## The biaxial strain in the (010) plane at which BN (Fmm2) reaches a given mean nearest-neighbour distance

At what biaxial strain in the (010) plane does the mean nearest-neighbour distance of BN (Fmm2) come to 1.431 Å, within 0.003 Å? This is answered by calculations with rev-vdW-DF2, carried out in Quantum ESPRESSO 7.5. The settings covered by the runs are -3.6, -2.4, -1.2 and 0 %. No other settings can be checked with this data.

The first setting tried is 0 %, and the result is 1.450 Å.

Because stretching a crystal usually moves its atoms apart, a value that is too high tells us which side to search next. The next setting is -1.2 %, with a result of 1.433 Å. The result is within the tolerance, so the search stops here.